The aim was to find the biaxial strain in the (100) plane at which the mean nearest-neighbour distance of Al3Ga2Sb5 (Imm2) reached 2.6527 Å, within 0.0020 Å. Each run was an r2SCAN calculation in VASP 6.6.1. The calculations could be set up only at the following settings: -2.25, -1.5, -0.75 and 0 %.

The search began at 0 %, which gave 2.6641 Å. At this point the result was too high. It is known that stretching a crystal usually moves its atoms apart, so the search moved to -0.75 %. This gave 2.6515 Å. This met the target within the tolerance. In all, two runs were made.